We now seek, among 12 crystals of three elements, a crystal with a minimum direct gap of 3.0 eV, allowing 0.1 eV. The minimum direct gap is obtained with r2SCAN in VASP for one candidate after another. Before these calculations were made, the structures were relaxed with PBE+D3(BJ), a different method.

Before any calculation, we have the mean atomic mass of each candidate, as listed below.

```
candidate,structure,mean atomic mass (u)
Ga2SeS,R3m,63
GaInSe2,P-6m2,86
GaIn3Te4,P3m1,116
CuSbSe2,Pnma,86
InSb3Se6,R3m,95
Sn2SeS3,P3m1,69
AlClO,Pmmn,26
W2Te3Se,P3m1,138
TaAsF8,Cmmm,41
HgAsSe3,C2/m,102
BiSbS3,C2/m,85
WSeS,P6_3mc,98
```

For crystals of three elements, previous results indicate that the mean atomic mass and the minimum direct gap tend to move in opposite directions, those with a higher mean atomic mass mostly having a smaller minimum direct gap. We use this to pick candidates. For GaInSe2, the first candidate, the calculation gives a minimum direct gap of 0.8 eV. This is too low, so the next candidate should have a lower mean atomic mass: TaAsF8, with a mean atomic mass of 41 u. It gives 3.1 eV. This crystal is therefore the one we were looking for.